Among 12 crystals that contain antimony, we want one whose maximum zone-centre phonon frequency without LO shift is 306.23 cm⁻¹, within 30.00 cm⁻¹. The maximum zone-centre phonon frequency without LO shift comes from PBEsol calculations in the unnamed code, one crystal at a time.

Earlier calculations give the mean nearest-neighbour distance of each candidate. The table lists them.

| candidate | mean nearest-neighbour distance (Å) |
|---|---|
| BaSrMg4Sb4 (P2/m) | 2.973 |
| MgSn2Sb2 (R-3m) | 2.958 |
| Zn2Ni2SbAs (P4mm) | 2.535 |
| GaInSbN (R3m) | 2.181 |
| Gd4BiSbS4 (P4/mmm) | 2.851 |
| B2SbN3 (Cmc2_1) | 1.639 |
| BiSb (R3m) | 3.002 |
| YSb (rock salt) | 3.058 |
| TaAl2SbO8 (Cm) | 1.862 |
| Ga4Sb3P (P-43m) | 2.502 |
| K2TaSbO6 (Fm-3m) | 2.149 |
| Al3SbAsP (P3m1) | 2.448 |

We use a trend from earlier results. In crystals that contain antimony, a larger mean nearest-neighbour distance usually comes with a lower maximum zone-centre phonon frequency without LO shift.

1. The first candidate is Al3SbAsP. The calculation gives 414.57 cm⁻¹.
2. The result is too high, so we go to a larger mean nearest-neighbour distance. The next candidate is Zn2Ni2SbAs (mean nearest-neighbour distance 2.535 Å). We get 233.79 cm⁻¹.
3. A straight line through the last two results reaches the target at a mean nearest-neighbour distance of about 2.500 Å. The nearest remaining candidate is Ga4Sb3P, with 2.502 Å. We get 307.20 cm⁻¹.

This value is close enough to 306.23 cm⁻¹. We have found our crystal.